To find the crystal among 10 crystals of space group P4/mmm whose band gap is 5.0 eV, within 0.2 eV, the candidates were calculated one by one with SIESTA at the PBE+D3 level. Earlier calculations provide the formation energy of all the candidates, and these values are collected in the following table.

```
candidate  formation energy (eV/atom)
Mg5ZnS6                       -1.5202
CsAgF2                        -1.8384
Mg5ZnO6                       -2.7175
BaSrO4                        -2.0355
Cs2AgSbI6                     -1.2034
Ba2ZnHgO4                     -1.8689
Mg5ZnSe6                      -1.2132
CsKF2                         -2.9219
CsRbF2                        -2.9454
CsNaF2                        -2.7211
```

The choice of candidates was guided by earlier results for crystals of space group P4/mmm, which show that those with a higher formation energy mostly have a smaller band gap. The search begins with CsNaF2, for which the calculation gives 4.0 eV. The result is too low, which points to a lower formation energy. The next candidate is therefore CsRbF2, with a formation energy of -2.9454 eV/atom, and it gives 5.2 eV. Since this result lies within the tolerance, this crystal is the one being looked for, and the search was complete after two runs.